The question addressed here is what pressure gives Al4GaBN6 (Cm) a density of 3.77 g/cm³, within 0.01 g/cm³. It is answered by a sequence of PBE calculations in VASP. Calculations are available only at the following settings: 0, 3, 6 and 9 GPa.

The search begins at 6 GPa, where the result is 3.87 g/cm³. So far the result is too high. It is known that pressure raises the density. The search therefore moves to 3 GPa, which yields 3.81 g/cm³. The straight line defined by the last two runs meets the target at approximately 1.0 GPa. The next run is therefore made at 0 GPa, the nearest available setting, giving 3.76 g/cm³. The result is within the tolerance, so no further run is needed. In total, three runs were made.